Calculations with rev-vdW-DF2 in CP2K are used to find the biaxial strain in its plane at which the electron affinity of WMo2S6 (single layer) equals 4.325 eV to within 0.030 eV. No settings other than 0, +0.8, +1.6 and +2.4 % can be run.

Starting at +1.6 %, the result is 4.380 eV. Too high. With one point the trend is unknown, so 0 % is tried next, giving 4.124 eV.

The target is between the runs at 0 % and +1.6 %, so +0.8 % follows and returns 4.255 eV. The target of 4.325 eV lies between the results for +0.8 % and +1.6 %, which are neighbouring settings, but neither result falls within tolerance. The closest is +1.6 %, at 4.380 eV. Linear interpolation between the two reaches the target at about +1.25 %. The search ends without a matching setting.